Task: find the biaxial strain in the (111) plane at which the band gap of C (diamond) reaches 4.05 eV within 0.01 eV, using PBE calculations in Quantum ESPRESSO. Only the settings -1.5, -0.75, 0, +0.75 and +1.5 % are available for runs.

At 0 %: 4.13 eV.

Too high, and one run shows no direction, so a second run follows at +1.5 %: 4.05 eV. This lies within the tolerance. Done after two runs.